# Screening crystals of two elements by Debye temperature

The task: find one of 10 crystals of two elements whose Debye temperature is 437 K, within 20 K. We calculate candidates one by one with PBEsol in CP2K. For each candidate, earlier calculations provide the mean nearest-neighbour distance. We list these values below.

| candidate | mean nearest-neighbour distance (Å) |
|---|---|
| Al3Cu (C2/m) | 2.67 |
| GeSn (Pmma) | 2.64 |
| SiGe (wurtzite) | 2.42 |
| BaF2 (fluorite) | 2.67 |
| AuPt (WC type) | 2.79 |
| NbSi (Cmmm) | 2.59 |
| TiN (rock salt) | 2.11 |
| SrIn2 (P6/mmm) | 3.11 |
| ZrN (rock salt) | 2.28 |
| PdS (P4_2/mmc) | 2.32 |

Earlier data on crystals of two elements show a trend. Those with a larger mean nearest-neighbour distance mostly have a lower Debye temperature. We let this trend guide the search.

Candidate one is NbSi. The calculation gives 462 K. Above the target. Next comes Al3Cu, with a larger mean nearest-neighbour distance of 2.67 Å. It gives 422 K. This is within the tolerance of the target, and the search stops after two runs.